The aim was to find the pressure that brings the mean nearest-neighbour distance of LiCd2Ge (F-43m) to 2.8791 Å, within 0.0030 Å. The calculations used PBEsol in CP2K 2026.2. Calculations are available only at 0, 1.5, 3 and 4.5 GPa.

At 0 GPa, the first calculation gave 2.9273 Å. So far the result is too high. It is known that pressure usually brings the atoms closer together. The search therefore moves to 1.5 GPa. There the value is 2.9021 Å. A linear estimate from the last two runs places the target near 2.9 GPa. We used the nearest available setting, 3 GPa, and obtained 2.8799 Å. This lies within the tolerance of the target value. No further runs are needed.